Determination of the biaxial strain in the (001) plane at which BiSbO4 (C2/c) attains a specified minimum optical phonon frequency

The aim is a minimum optical phonon frequency of 48.4 cm⁻¹ (tolerance 0.9 cm⁻¹) for BiSbO4 (C2/c), to be reached by adjusting the biaxial strain in the (001) plane. All runs are carried out with VASP at the PBEsol level. No settings other than -1, 0, +1 and +2 % are available for runs.

The first run, at 0 %, gives 56.3 cm⁻¹.

Too high a value is obtained, and with one run alone the direction cannot be judged. A second run at +2 % gives 46.5 cm⁻¹.

Since the target falls between the values obtained at 0 % and +2 %, a run is made at +1 %, between them, giving 51.0 cm⁻¹.

The results for +1 % and +2 %, two adjacent settings, bracket the target of 48.4 cm⁻¹, yet neither lies within the tolerance, so no setting can be given. Of the two, +2 % comes closest, with 46.5 cm⁻¹. The target is reached at about +1.6 % when a straight line is drawn between the two results.